**Finding a crystal with a chosen shear modulus among crystals that contain boron**

There are 11 crystals that contain boron to choose from. The target is a shear modulus of 137.2 GPa, with a tolerance of 7.0 GPa. The candidates are calculated one after another with PBEsol in VASP 6.6.1.

The table below lists the formation energy of each candidate. These values come from earlier calculations.

```
candidate    structure  formation energy (eV/atom)
GaBSbP            P3m1                     -0.0155
Al2B2AsP3         Amm2                     -0.1769
AlB5N6            P31m                     -1.2627
BSb        zinc blende                      0.3691
FeB2            P6/mmm                     -0.1239
B12AsP             R3m                     -0.2242
B4AsP3           I-42m                     -0.3286
LaMgBN          P4/nmm                     -0.7341
B4BiP3            Amm2                      0.0540
B4As3P           P-43m                     -0.1187
NbV2B6            R-3m                     -0.7606
```

Earlier results for crystals that contain boron show a trend. Those with a higher formation energy mostly have a lower shear modulus. We use this to guide the choice. The first candidate is BSb. Its shear modulus comes out as 85.8 GPa. This result is too low. So the next candidate should have a lower formation energy. I chose B4BiP3, with a formation energy of 0.0540 eV/atom. It gives 113.5 GPa. Following a linear estimate, the target should lie at a formation energy of about -0.2156 eV/atom. No remaining crystal is closer to this than B12AsP, at -0.2242 eV/atom. Its result is 180.1 GPa. From the last two results, a straight line points to a formation energy near -0.0450 eV/atom. Among those left, GaBSbP has the closest value, -0.0155 eV/atom. The calculation gives 65.2 GPa. The last two results define a straight line. On this line, the target lies at a formation energy of about -0.1463 eV/atom. The next candidate is FeB2, with -0.1239 eV/atom. It gives 144.1 GPa. The target of 137.2 GPa is met within the tolerance. The search over crystals took five runs.